This search covers 12 crystals that contain scandium. The goal is a density of 4.37 g/cm³ within 0.10 g/cm³, and we calculate candidates one at a time using PBEsol in VASP.

We already have the mean atomic mass for all candidates, as listed below.

```
candidate    structure  mean atomic mass (u)
ScTaPb2Se6       Fm-3m                   111
Sc2AlBiO6        P-6m2                    42
YSc2InN4          P4mm                    44
La2ScRuO6         I4/m                    52
NaLi3ScNbN4         Pm                    24
Rb2ScTlCl6       Fm-3m                    63
Sc3Al2GaN6          R3                    29
ScGa4In3N8          P1                    49
YSc2Al3N6           C2                    29
SrSc2TiO6         Imm2                    32
ScAl2InO6         Imm2                    31
Sc3GaO6            R-3                    30
```

To pick the next candidate, it helps that in earlier results for crystals that contain scandium, those with a higher mean atomic mass mostly had a higher density.

Our first calculation is for Sc2AlBiO6 and gives 5.46 g/cm³. Being too high, this points towards a lower mean atomic mass. The candidate NaLi3ScNbN4, with a mean atomic mass of 24 u, gives 3.55 g/cm³. A linear estimate based on the last two results gives a mean atomic mass of roughly 32 u. Among those left, SrSc2TiO6 is closest at 32 u. Its result is 4.36 g/cm³. That meets the target: SrSc2TiO6 gives 4.36 g/cm³, close enough to 4.37 g/cm³. This took three runs.